We now ask at which pressure the minimum direct gap of SrHfSnPbO6 (Pmmm) reaches 3.906 eV, to within 0.010 eV, and we answer this with calculations using SCAN in VASP. The geometries entering these calculations come from a prior relaxation with PBE. The calculations, however, can be carried out only at 0, 3, 6, 9 and 12 GPa, so any answer has to come from among these settings.

Our first run is made at 3 GPa and returns 3.830 eV.
We are below the target and need a second point to see which way to go. At 9 GPa the calculation gives 3.963 eV.
The straight line through the two most recent runs crosses the target at about 6.4 GPa. Taking the closest available setting, 6 GPa, we find 3.904 eV.
With 3.904 eV at 6 GPa, the target of 3.906 eV is reached, and the search ends after three runs.